Biaxial strain in the (11-20) plane as a control on the mean nearest-neighbour distance of Si3Ge4Sn3 (R3m)

This search looks for the biaxial strain in the (11-20) plane that brings the mean nearest-neighbour distance of Si3Ge4Sn3 (R3m) to 2.528 Å within 0.002 Å. All runs use PET-MAD-S 1.6 in UPET 0.3.1. Runs are possible at 0, +1, +2 and +3 % only, so the answer has to be one of these settings.

At 0 %, the first run yields 2.495 Å. So far the result is too low, and because stretching a crystal usually moves its atoms apart, the search moves to +2 %. There the calculation gives 2.516 Å. A straight line through the last two runs reaches the target at about +3.1 %. The nearest available setting is +3 %, which gives 2.527 Å. Here the target of 2.528 Å is met within the tolerance, after three runs in total.